Using LDA in FLEUR, I compute the minimum direct gap of one candidate after another among 12 crystals that contain cadmium until one is at 0.58 eV to within 0.06 eV. I used structures relaxed beforehand with PBEsol. The table below gives the mean atomic mass of each candidate, which I already had.

| candidate | mean atomic mass (u) |
|---|---|
| Cd4TeSe3 (Pmm2) | 101.8 |
| MgCdSeS (R3m) | 61.9 |
| MgCd3Te4 (P-43m) | 109.0 |
| BeCdSeS (R3m) | 58.1 |
| CdMoSiO6 (P312) | 36.9 |
| CdZnS2 (R3m) | 60.5 |
| MgCd2S3 (I-4m2) | 57.6 |
| Zn4CdSe5 (R3m) | 76.9 |
| CdSe (wurtzite) | 95.7 |
| Cd3Te2Se (Imm2) | 111.9 |
| CdSe (zinc blende) | 95.7 |
| ZnCdSeS (R3m) | 72.2 |

Among crystals that contain cadmium, a higher mean atomic mass has mostly gone with a smaller minimum direct gap in earlier results, so I let that guide the choice. Starting with BeCdSeS, I get a minimum direct gap of 1.74 eV. The result is above the target, so I picked MgCd3Te4, with a higher mean atomic mass of 109.0 u. Result: 0.91 eV. That is too high, so next is a crystal with a higher mean atomic mass: Cd3Te2Se, at 111.9 u. It gives 0.32 eV. The search turns up nothing further. What I have so far, together with the rule behind the search, places the wanted mean atomic mass between 109.0 u and 111.9 u. I have no untried candidate in that range. My closest result remains 0.32 eV, for Cd3Te2Se.